I looked for a crystal among 12 crystals of three elements whose maximum lasting d-shell moment is 0.22 μB to within 0.04 μB, computing one at a time with PBEsol+DMFT in w2dynamics 1.1.5 on the bands of Quantum ESPRESSO 7.5. Geometries come from an earlier relaxation with r2SCAN. The DMFT results are for the paramagnetic state at 600 K.

The maximum instantaneous d-shell moment of every candidate is already known from previous calculations:

| candidate | structure | max. instantaneous moment of a d shell (μB) |
|---|---|---|
| Co2Si3Ge | Pn-3m | 1.28 |
| Ta2Al3Ni | R-3m | 0.99 |
| Al4Ni3Cu | Cmmm | 0.92 |
| Ti3GeC2 | P6_3/mmc | 1.55 |
| ZrAl2Ru | F-43m | 1.48 |
| HfTiGe | P4/nmm | 1.64 |
| InAuPd2 | P4/mmm | 0.67 |
| Ga2Ni9Ge | P-3m1 | 1.01 |
| FePbO2 | Cmcm | 3.75 |
| CoNiSe2 | R-3m | 1.28 |
| Ti2SiGe | Cmmm | 1.61 |
| AlGaRh2 | P-3m1 | 1.16 |

Among crystals of three elements, those with a larger maximum instantaneous d-shell moment have mostly had a larger maximum lasting d-shell moment in earlier results. That guides which candidate to try.

ZrAl2Ru goes first and gives a maximum lasting d-shell moment of 0.00 μB. As the value fell short of the target, HfTiGe, whose maximum instantaneous d-shell moment is larger at 1.64 μB, was calculated next and gave 0.23 μB. This crystal fits, so the search stops.